The aim of this search is to find the pressure at which the density of AlAgSe2 (I-42d) reaches 5.09 g/cm³, within 0.01 g/cm³. Each run is a PBEsol calculation in the unnamed code. No run can be made at settings other than 0, 0.5, 1, 1.5 and 2 GPa.

The search starts at 2 GPa, where the result is 5.21 g/cm³. The next setting follows from the fact that pressure raises the density. Since the value so far is too high, the run is made at 1.5 GPa, and the result is 5.17 g/cm³. A linear estimate from the last two results places the target near 0.50 GPa. The next run is therefore at 0.5 GPa, the closest setting available, and it gives 5.09 g/cm³. This value matches 5.09 g/cm³ within the tolerance, which ends the search.